Searching crystals of space group C2/m for a wanted transverse speed of sound

The task was to find a crystal with a transverse speed of sound of 3.47 km/s, within 0.08 km/s, among 12 crystals of space group C2/m. Calculations used PBEsol in the unnamed code, one crystal after another. We already had the mean atomic mass of all candidates. Here it is.

| candidate | mean atomic mass (u) |
|---|---|
| Ni2BC | 35 |
| Ta6C5 | 104 |
| TaV2MoC4 | 53 |
| Ba5SeS4 | 89 |
| Mg2TiGeO6 | 27 |
| GeSn2Te2Se2 | 103 |
| Mg6Te5Se | 72 |
| Lu2Sn2O7 | 64 |
| GeSn5Se6 | 95 |
| Sn5PbTe6 | 131 |
| HfTa2NbC4 | 85 |
| AlWSe4 | 88 |

For crystals of space group C2/m, earlier data linked mean atomic mass and transverse speed of sound. A higher mean atomic mass mostly came with a lower transverse speed of sound. That guided which candidate we tried.

1. We started with GeSn2Te2Se2. It gave 1.46 km/s.
2. That was too low. So a crystal with a lower mean atomic mass came next: Ni2BC, with 35 u. It gave 3.31 km/s.
3. The linear estimate gave a mean atomic mass of about 29 u. Mg2TiGeO6, at 27 u, was the nearest candidate left. Its result was 4.09 km/s.

The target window for mean atomic mass was set at 27 u to 35 u. It followed from the earlier results and the rule that guided the search. No candidate left untried had a mean atomic mass inside it. The nearest value was Ni2BC's, 3.31 km/s. The search ended there.